The target is a volume per atom of 17.985 Å³ for Al2Au (antifluorite), within 0.040 Å³. The corresponding share of Al replaced by Ga is located by a sequence of PBEsol calculations in VASP. Only the settings 0, 37.5, 50, 75 and 100 % are accessible to the calculations.

The first run, at 100 %, gives 18.796 Å³. The search began at an extreme of the available settings. The value obtained there was too high, which leaves only settings on one side. Of these, 50 % is taken next and gives 18.163 Å³. From a linear estimate based on the last two runs, the target lies at about 36 %. The next run is therefore made at 37.5 %, the nearest available setting, and gives 18.129 Å³. The change was in the right direction but insufficient, so the next run is made further on, at 0 %. It yields 18.013 Å³. Since this is within the tolerance, the search terminates here, having required four runs.